The aim is to identify, from 10 crystals of space group R-3, a crystal whose band gap equals 1.2 eV with a tolerance of 0.1 eV. Candidates are calculated one after another with PBE in GPAW. The crystal structures had previously been relaxed with PBEsol.

For each candidate, the mean atomic mass is available in advance and is shown below.

```
candidate  mean atomic mass (u)
Na6InAuS4                  48.2
LiNbO3                     29.6
NaNbO3                     32.8
Li8HfO6                    22.0
TaHO3                      46.0
CaSnO3                     41.4
InBiO3                     74.4
Li2TaNbS6                  48.0
KNbO3                      36.0
Na2NbBiO6                  44.4
```

Earlier results for crystals of space group R-3 indicate that those with a higher mean atomic mass mostly have a smaller band gap, and this trend guides the choice of candidates.

The first candidate, CaSnO3, gives a band gap of 3.2 eV.

As this exceeds the target, a crystal with a higher mean atomic mass is chosen next: Na6InAuS4, with 48.2 u, which gives 1.0 eV.

Joining the two most recent results with a straight line indicates a mean atomic mass of roughly 47.6 u. Li2TaNbS6, at 48.0 u, is the closest remaining choice and returns 0.0 eV.

Contrary to expectation, Li2TaNbS6 takes the result further from the target. The mean atomic mass is thus not all that matters, and the search proceeds. With the value too low, a lower mean atomic mass is sought, and Na2NbBiO6 (44.4 u) is selected. It returns 1.2 eV.

Agreement with 1.2 eV is achieved within the tolerance, identifying this crystal as the one sought.